**Search over pressure for a target band gap of HfAl2SnO6 (P4/mmm)**

The aim is a band gap of 2.408 eV for HfAl2SnO6 (P4/mmm), within 0.004 eV, and the pressure needed for it is determined by calculation (mBJ, VASP). Prior to these calculations, all structures were relaxed with PBE. Runs are possible at 0, 2, 4 and 6 GPa and at no other settings.

A first run was made at 6 GPa, giving 2.352 eV. The first run was made at an end of the available range, and the value obtained was too low. Only settings on one side therefore remain, and 2 GPa is used next. A value of 2.407 eV is obtained. The tolerance is met, so the search is ended here.